The question here is which share of As replaced by Sb sets the volume per atom of Al7As4P3 (C2) to 23.947 Å³, within 0.200 Å³, and we answer it with PET-OMat-S calculations in UPET. Only the settings 0, 25, 50, 75 and 100 % are open to calculation.

The first run, at 0 %, gives 22.334 Å³. A first result below the target at the outermost setting leaves only one direction open. The search therefore turns to 25 % and finds 23.135 Å³.

The last two runs, joined by a straight line, point to about 50 %. At 50 %, the nearest available setting, the result is 23.958 Å³. The result meets the target within the tolerance, and the search stops after three runs.